# On the share of Al replaced by Cu needed for a given density in TiAl (P4/mmm)

Calculations with PET-OMAD-S in UPET are used to find at which share of Al replaced by Cu the density of TiAl (P4/mmm) comes to 4.55 g/cm³, within 0.10 g/cm³. Runs could be performed at 0, 25, 50, 75 and 100 % and at no other settings.

A first calculation at 100 % gives 6.79 g/cm³. With the first run placed at the extreme end of the range and its result too high, the search could only move in one direction. 50 % was therefore tried next, giving 5.26 g/cm³. A straight line through the last two runs reaches the target at about 27 %. The nearest available setting is 25 %, which gives 4.58 g/cm³. That result is within the tolerance, and no further runs were needed.